We seek the biaxial strain in the (0001) plane at which MgTiBi2O6 (R-3) has a minimum direct gap of 2.46 eV, to within 0.01 eV. The answer comes from PBEsol calculations run in GPAW 26.7.0. Calculations are available only at -3, -1.5, 0, +1.5 and +3 %.

Starting at 0 %, the calculation returns 2.53 eV.

This value is too high. One run does not show which way to move, so a second run is made at -3 %. It gives 2.46 eV. This lies within the tolerance of the target, and the search ends.